### Finding the biaxial strain in the (001) plane at which KLaZrTiO6 (I-4) reaches a set density

Aim of these runs: find the biaxial strain in the (001) plane at which the density of KLaZrTiO6 (I-4) comes to 5.413 g/cm³ within 0.020 g/cm³. Method: PET-MAD-S 1.6, program: UPET. Runs are possible at -1.5, 0, +1.5 and +3 % only, so I have to work with those points.

Run 1, at 0 %, gives 5.349 g/cm³. Stretching a crystal usually lowers its density. With the current value too low, that points me to −1.5 %, and the run there gives 5.449 g/cm³. Neither −1.5 % nor 0 % gets within the tolerance of the target, although 5.413 g/cm³ lies between their results and no setting lies between them. I record −1.5 % as closest, at 5.449 g/cm³. By linear interpolation, 5.413 g/cm³ would be reached at about −1.0 %.